Task: which of 14 crystals of space group Cm has a mean nearest-neighbour distance of 2.616 Å, within 0.040 Å? We calculate the mean nearest-neighbour distance with PET-OMat-S in UPET, one candidate at a time.

We already know the mean atomic mass of all candidates. The table gives it.

| candidate | mean atomic mass (u) |
|---|---|
| In4Te2SeS | 103.2 |
| Ta3CN2 | 97.1 |
| Zr4Ti2NbMoSi8 | 54.6 |
| Al6Pt6W | 116.6 |
| Ti3VO8 | 26.9 |
| VMn2PO7 | 27.6 |
| Al3Cu3Ru4 | 67.6 |
| HfMoAs4 | 95.7 |
| VW3Si6Ge2 | 76.4 |
| Nb4C4N | 48.2 |
| Zr8C3N5 | 52.2 |
| Ge3PbTe4 | 116.9 |
| ZrTi7N4 | 40.2 |
| Mg4BeCdTe6 | 82.0 |

We use a trend from earlier results. In crystals of space group Cm, a higher mean atomic mass usually comes with a larger mean nearest-neighbour distance.

For In4Te2SeS, the first candidate, the mean nearest-neighbour distance is 2.843 Å. Too high. We move to a lower mean atomic mass and choose VW3Si6Ge2, whose mean atomic mass is 76.4 u. The result is 2.607 Å. This value is close enough to 2.616 Å. We have found our crystal.